# A crystal with a chosen substitution energy among lanthanum-doped crystals

To find, among 8 lanthanum-doped crystals, the one with a substitution energy of -0.267 eV, within 0.030 eV, I calculated the candidates one by one using PBE in GPAW. The following table gives the change in volume per atom of all the candidates, as found in earlier calculations.

| candidate | crystal structure | defect | change in volume (%) |
|---|---|---|---|
| SrIn2P2 | P6_3/mmc | La-doped, cell of 30 atoms | 0.46 |
| SrGa2 | P6/mmm | La-doped, cell of 24 atoms | -1.42 |
| SrGe2 | CdI2 type | La-doped, cell of 27 atoms | -1.03 |
| Ca2Ge | I4/mmm | La-doped, +1.5% biaxial strain in the (001) plane, cell of 24 atoms | 0.13 |
| CaCeZr2O7 | Imma | La-doped, cell of 44 atoms | 3.48 |
| BaSi2 | CdI2 type | La-doped, cell of 27 atoms | -2.14 |
| BaCuRuAs2 | I-4m2 | La-doped, cell of 25 atoms | -2.65 |
| RbCu4S3 | P4/mmm | La-doped, cell of 32 atoms | -5.55 |

In earlier results for lanthanum-doped crystals, the ones with a larger change in volume per atom mostly have a higher substitution energy too, so I picked candidates with that in mind.

1. To begin with I took La-doped Ca2Ge, which gave 0.196 eV.
2. Since the result was above the target, I moved to La-doped SrGe2, with a smaller change in volume per atom of -1.03 %, and got -0.209 eV.
3. The last two results, joined by a straight line, point to a change in volume per atom of about -1.20 %. Among the remaining crystals La-doped SrGa2 is closest, with -1.42 %, and it gave -0.433 eV.

The short answer is that we did not find it. Everything we have computed points to a change in volume per atom between -1.42 % and -1.03 %, and the rule guiding the search says the same, yet no remaining candidate sits in that interval. Across all three runs, the result that came closest was that of La-doped SrGe2, with -0.209 eV.